Which pressure gives Sc (hcp) an elastic constant C33 of 115 GPa, to a tolerance of 1 GPa? Runs with PBEsol in Quantum ESPRESSO 7.5 settle the question. The available runs are limited to the settings 0, 2, 4 and 6 GPa.

The initial run is made at 0 GPa and gives 106 GPa.

The search began at the end of the range. That first value was too low. So the remaining settings all lie on one side. Next comes 4 GPa, which gives 124 GPa.

A straight line through the last two runs reaches the target at about 2.0 GPa. The nearest available setting, 2 GPa, gives 115 GPa.

The search concludes at 2 GPa, where the value of 115 GPa satisfies the target of 115 GPa, after three runs.